GaN (wurtzite): determination of the shear strain between [0001] and [1-100] required for a specified minimum direct gap

This memo sets out a search for the shear strain between [0001] and [1-100] giving GaN (wurtzite) a minimum direct gap of 2.698 eV within 0.006 eV, using LAK calculations in VASP. The crystal structures were relaxed beforehand with r2SCAN. The settings that can be calculated are 0, +1.5, +3 and +4.5 %. Values in between cannot be run.

The initial run was made at 0 % and gave 2.713 eV. Because the first setting was at the edge of the range and its value was too high, the remaining settings all lie in one direction. +3 % follows and returns 2.638 eV. The target lies between the results at 0 % and +3 %, so the next run was at +1.5 %, between them. It gives 2.684 eV. No setting meets the tolerance. The target of 2.698 eV lies between the results for 0 % and +1.5 %, which are neighbouring settings, but neither is close enough. The nearer is +1.5 %, at 2.684 eV. A straight line between the two results reaches the target at about +0.8 %.